# Exercise: adjusting the biaxial strain in the (001) plane to set the strain normal to the plane of ZrTiSi2 (Pmc2_1)

The task is to find the biaxial strain in the (001) plane at which ZrTiSi2 (Pmc2_1) has a strain normal to the plane of -1.603 %, within 0.200 %. The calculations are carried out with SevenNet-l3i5 in SevenNet. Calculations can only be run at the following settings: -2.4, -1.2, +1.2 and +2.4 %.

A first run at +1.2 % yields -1.168 %. At this stage the value is too high. We know that a crystal that is stretched in a plane usually gets thinner across it, so we move to +2.4 % and obtain -2.275 %. Although -1.603 % falls between the results for +1.2 % and +2.4 %, neither is close enough, and there is no setting between them to try. We therefore report +1.2 %, at -1.168 %, as the closest. Interpolating linearly between the two suggests the target would be reached at about +1.7 %.